I want to find the biaxial strain in the (001) plane at which CoNi2Pd3 (Amm2) has a density of 10.272 g/cm³, within 0.010 g/cm³. For this I use EAM in LAMMPS. I can only run the calculation at 0, +1, +2 and +3 %, so I will restrict the search to these settings.

I begin at 0 %, which gives 10.367 g/cm³. The current result is too high. I use the fact that stretching a crystal usually lowers its density, so +2 % is the natural next step. It gives 10.170 g/cm³.

If the value changed linearly, the target would be reached at about +1.0 %. The closest available setting is +1 %. It gives 10.268 g/cm³. This is near enough to 10.272 g/cm³, and the search is finished.

All the runs I went through are set out below in the order in which they were done.

| strain (%) | density (g/cm³) |
|---|---|
| 0 | 10.367 |
| 2 | 10.170 |
| 1 | 10.268 |